Search over biaxial strain in the (001) plane for AlGaO3 (C2/m), target minimum direct gap 3.55 eV within 0.02 eV, using PBEsol+D3(BJ) in SIESTA. All structures had been relaxed with PBEsol before these calculations. Only -0.75, 0, +0.75 and +1.5 % are available as settings.

Beginning at 0 %: 3.40 eV.

Too low. A second run at +0.75 % shows which way to go. It gives 3.26 eV.

A straight line through the last two runs reaches the target near -0.80 %. The nearest available setting is -0.75 %, which gives 3.54 eV.

This is within tolerance, and the search ends after three runs.